## Finding the biaxial strain in the (001) plane that gives Cs3I2Br (I4/mmm) its desired mean nearest-neighbour distance

At which biaxial strain in the (001) plane does the mean nearest-neighbour distance of Cs3I2Br (I4/mmm) reach 3.658 Å, within 0.002 Å? Calculations with PBEsol in VASP are used to answer this question. Calculations are available only at the following settings: -2.25, -1.5, -0.75 and 0 %.

An initial run is made at 0 %, and it gives 3.694 Å. It is well established that stretching a crystal usually moves its atoms apart. As the current result was too high, the setting −1.5 % was the sensible next choice, and it returned 3.670 Å.

On a linear estimate from the last two runs, the target lies near −2.25 %. The nearest setting on offer is −2.25 %, with a result of 3.658 Å. The result falls within the tolerance, which concludes the search.

All runs mentioned in the preceding account appear in the table below, listed in the order in which they were performed.

\begin{tabular}{lr}
\hline
strain (\%) & mean nearest-neighbour distance (Å) \\
\hline
0 & 3.694 \\
-1.5 & 3.670 \\
-2.25 & 3.658 \\
\hline
\end{tabular}